Goal: a volume per atom of 23.014 Å³ for AlGa2As2P (P3m1), within 0.040 Å³, by adjusting the biaxial strain in the (11-20) plane. Calculations: MACE-MPA-0, MACE 0.3.16. Runs are possible at -1.5, -0.75, 0, +0.75 and +1.5 % and at no other settings.

First run: 0 %, result 22.561 Å³. The result so far is too low. Since stretching a crystal usually gives it more volume, I moved to +1.5 %, which gives 23.016 Å³. That is close enough to 23.014 Å³, so I ended the search here. For exactly 23.014 Å³, interpolation between the runs gives about +1.493 %.